For Ga8As3P5 (Pm), where does the band gap hit 0.74 eV, to within 0.01 eV, as we vary the biaxial strain in the (100) plane? We find out with PBE in Quantum ESPRESSO 7.5. What we have to work with is a fixed set of settings, namely 0, +0.5, +1 and +1.5 %.

We start at 0 %, which gives 0.89 eV. The first run lay at the limit of the available settings, and its value is too high. Of the settings left, +0.5 % is taken next. The result is 0.88 eV. The last step helped but fell short, so the next run is at +1.5 %, further along. It gives 0.74 eV. So we have hit the target of 0.74 eV within the tolerance, and it took three runs in total.

If you want the whole sequence at a glance, every run so far is in the table below, in the order it was made.

| strain (%) | band gap (eV) |
|---|---|
| 0 | 0.89 |
| 0.5 | 0.88 |
| 1.5 | 0.74 |